Searching among crystals of four elements for a chosen refractive index

Among 16 crystals of four elements, a crystal with a refractive index of 2.03 is sought, with a tolerance of 0.04. Each candidate is calculated in turn, using PBE in VASP.

For each candidate, the band gap is available from earlier calculations. The table that follows gives these values.

```
candidate	band gap (eV)
Na6SbPS8 (P-4)	1.8
ScAl2InN4 (P3m1)	1.6
Sr2HfTiO6 (Fm-3m)	2.5
Mg4HfSiO8 (C2/m)	3.3
K2MgZnF6 (Fm-3m)	5.5
Na3LiBr2Cl2 (Cmm2)	4.3
RbKZn2F6 (Fm-3m)	3.6
TiSiN2O (P2_1)	2.4
Sr2P2CCl2 (C2/m)	1.6
LiZnPS4 (I-4)	2.7
SrTi2PbO6 (I4mm)	2.1
CdPbTeSe (Pmm2)	0.5
LaGa2BiO6 (P4/mmm)	2.5
CsLi6BiO6 (R-3m)	1.5
Ca2ZrPbO6 (P4/mmm)	1.8
ScAl2GaO6 (P-3m1)	3.2
```

Earlier results for crystals of four elements point to a relation between band gap and refractive index. A larger band gap mostly comes with a lower refractive index. The search is guided by this relation. The first candidate, Na3LiBr2Cl2, gives 1.51. Since the result is too low, LiZnPS4 is chosen next for its smaller band gap of 2.7 eV. It yields 2.19. A straight line through the last two points indicates a band gap of about 3.1 eV, and ScAl2GaO6, whose band gap of 3.2 eV is the nearest among the rest, returns 1.99. With this result, the target of 2.03 is met within the tolerance. The crystal sought has thus been found.